## Finding the biaxial strain in the (10-10) plane that gives ZrHfNi6 (P-6m2) a chosen density

At what biaxial strain in the (10-10) plane does the density of ZrHfNi6 (P-6m2) come to 10.02 g/cm³, within 0.01 g/cm³? Calculations with PET-OMat-S in UPET 0.3.1 answer this. The available settings are limited to -1.5, -1, -0.5 and 0 %.

The first run, at −1 %, gives 10.07 g/cm³.

Our current value is too high, and stretching a crystal usually lowers its density. The search therefore moves to −0.5 %, which gives 10.02 g/cm³. This is close enough to the target, and no further runs are needed.